The biaxial strain in the (11-20) plane is varied until the density of SiC (wurtzite) comes to 3.32 g/cm³, within 0.01 g/cm³. The runs use MEAM in LAMMPS. Runs can only be done at -2, -1, 0, +1 and +2 %.

The first setting is 0 %, and it gives 3.22 g/cm³.
So far the result is too low. It is known that stretching a crystal usually lowers its density. This points to -1 % as the next setting, which gives 3.27 g/cm³.
By a linear estimate from the last two runs, the target lies at about -2.0 %. The next run uses the nearest setting, -2 %, and gives 3.32 g/cm³.
This is within the tolerance. The search is complete.

All runs are collected here in the order they were carried out.

<table>
<tr><th>strain (%)</th><th>density (g/cm³)</th></tr>
<tr><td>0</td><td>3.22</td></tr>
<tr><td>-1</td><td>3.27</td></tr>
<tr><td>-2</td><td>3.32</td></tr>
</table>